# Tuning the heat capacity at 300 K of AlN (wurtzite) by share of N replaced by As

The question here is at which share of N replaced by As the heat capacity at 300 K of AlN (wurtzite) comes within 0.3 J/(K·mol of atoms) of 20.3 J/(K·mol of atoms). I answered it with PBEsol calculations in VASP 6.6.1. Only the settings 0, 16.7, 66.7, 83.3 and 100 % are open to calculation here.

The first run, at 0 %, gives 15.3 J/(K·mol of atoms). The first run was at an extreme setting and gave a value that was too low. Only settings on one side of it remain, so I continued with 16.7 %, which gives 17.1 J/(K·mol of atoms). The linear estimate from the last two runs is about 46 %. I used 66.7 %, the nearest setting available, and it gives 20.3 J/(K·mol of atoms). This is within the tolerance, so I ended the search here.